### Finding a crystal with a given Young's modulus among crystals that contain carbon

Which of 12 crystals that contain carbon has a Young's modulus of 126 GPa, within 10 GPa? We calculated the Young's modulus with PET-OMat-S in UPET, one candidate at a time.

The candidates and their formation energy, taken from earlier calculations, are given below.

| candidate | formation energy (eV/atom) |
|---|---|
| Y2Sc6CN (Fm-3m) | -0.33 |
| HfCrAlC (P6_3mc) | -0.40 |
| Lu2FeNi3B4C2 (C222) | -0.51 |
| Ti2BC (P2_1/m) | -0.77 |
| In2CS (R3m) | 0.25 |
| NbWC2 (P4/mmm) | -0.12 |
| Si6SnC (Cm) | 0.21 |
| Si4SnC (P2/c) | 0.26 |
| W3SiC4 (P-43m) | 0.47 |
| TaCrC2 (P-6) | 0.12 |
| Ta2Nb2CN3 (P4/mmm) | -0.84 |
| Zr3TaC4 (Pm-3m) | -0.86 |

The choice of candidates followed a trend from earlier results for crystals that contain carbon. In these, the Young's modulus mostly falls as the formation energy rises. The first calculation, for HfCrAlC, gives 252 GPa. The result exceeds the target. TaCrC2, with its higher formation energy of 0.12 eV/atom, gives 270 GPa. The result for TaCrC2 runs against the expected trend. So the formation energy does not fully determine the outcome. To lower the result, we chose W3SiC4, whose formation energy is higher (0.47 eV/atom). This gives 126 GPa. It is therefore the crystal we were looking for. The search took three runs.